**Strain along [0001] under uniaxial stress required for a target volume per atom in SiGeSn2 (P3m1)**

At which strain along [0001] under uniaxial stress does the volume per atom of SiGeSn2 (P3m1) reach 29.09 Å³, within 0.02 Å³? Calculations with PBE in VASP 6.6.1 answer this. The available settings are limited to 0, +1, +2 and +3 %.

The run at 0 % comes first and gives 28.86 Å³.

So far the value was too low. The next setting, +2 %, lies on the side indicated by the fact that stretching a crystal usually gives it more volume. Its result was 29.09 Å³. This meets the target of 29.09 Å³ within the tolerance, and the search stops after two runs.